At which thickness of a film with (100) faces does the surface energy of TaP2 (C2/m) reach 2.744 J/m², within 0.001 J/m²? Calculations with PET-OMat-S+D3(BJ) in UPET answer this. Calculations are available only at 3.9, 7.7, 11.6 and 15.4 Å.

The first run, at 3.9 Å, gives 2.591 J/m². A result that is too low at an extreme setting leaves settings on one side only. The search therefore continued with 7.7 Å. This run gave 2.726 J/m². The step went in the right direction but fell short. At 15.4 Å, further along, the value is 2.744 J/m². This is close enough to the target. The search took three runs in all.